Using LDA in VASP 6.6.1, we calculate the maximum zone-centre phonon frequency without LO shift of 10 crystals of two elements one by one until one reaches 1050.4 cm⁻¹ within 20.0 cm⁻¹. The table below lists the volume per atom of every candidate from earlier calculations.

| candidate | structure | volume per atom (Å³) |
|---|---|---|
| PtMo | P4/mmm | 14.701 |
| SiC3 | P-4m2 | 7.826 |
| FeNi3 | Cu3Au type | 10.258 |
| ZrS | rock salt | 16.995 |
| Na3Sb | Fm-3m | 24.491 |
| SrSe | rock salt | 28.860 |
| GaN | wurtzite | 11.091 |
| BAs | zinc blende | 13.384 |
| LaGe3 | Cu3Au type | 20.640 |
| InTe | P6_3/mmc | 33.932 |

The choice follows a trend in earlier results for crystals of two elements: a larger volume per atom usually comes with a lower maximum zone-centre phonon frequency without LO shift.

The search starts with ZrS and yields 270.2 cm⁻¹. Too low. The next candidate, SiC3, has a smaller volume per atom (7.826 Å³) and yields 1062.3 cm⁻¹. It is the crystal the search is after, so no further candidate is checked.